We look among 11 crystals that contain calcium for one whose shear modulus is 62.1 GPa, to within 3.0 GPa. Each candidate is calculated separately with PBEsol in CP2K 2026.2. The table lists the volume per atom of every candidate, taken from earlier calculations.

| candidate | structure | volume per atom (Å³) |
|---|---|---|
| CaY4CdSe8 | F-43m | 29.3 |
| BaSr2CaSb2O | I4mm | 31.1 |
| CaSnO3 | cubic perovskite | 13.5 |
| SrCa2AsBr3 | P4/mmm | 30.9 |
| CaAuAs | half-Heusler | 23.0 |
| CaAuSb | half-Heusler | 25.6 |
| Ca6AuSiN2 | Fm-3m | 21.9 |
| CaTaNO2 | P4/mmm | 12.6 |
| Ca4SO3 | Pm-3m | 16.5 |
| CaLiH3 | cubic perovskite | 9.2 |
| CaRu4Sb12 | Im-3 | 24.5 |

For crystals that contain calcium, earlier results point one way: a larger volume per atom mostly comes with a lower shear modulus. The choice of candidate follows this.

Starting with CaY4CdSe8, we get a shear modulus of 11.8 GPa. The result is below the target, so we move to a smaller volume per atom. Ca4SO3 has 16.5 Å³ and gives 62.6 GPa. So this is the crystal we were looking for.